The question for Mn2N (Pbcn) is at which strain along [001] under uniaxial stress its density reaches 7.067 g/cm³, within 0.006 g/cm³. We answer it with PBE calculations in Quantum ESPRESSO 7.5. The available settings are -1.2, 0, +1.2 and +2.4 %, and any answer must come from this list.

At 0 %, the starting point, the result is 7.026 g/cm³.

Our current value was too low. Physics helps here: stretching a crystal usually lowers its density. That fixes the side of the next setting, -1.2 %, and the run there gave 7.066 g/cm³.

This result is inside the tolerance, so the search is complete.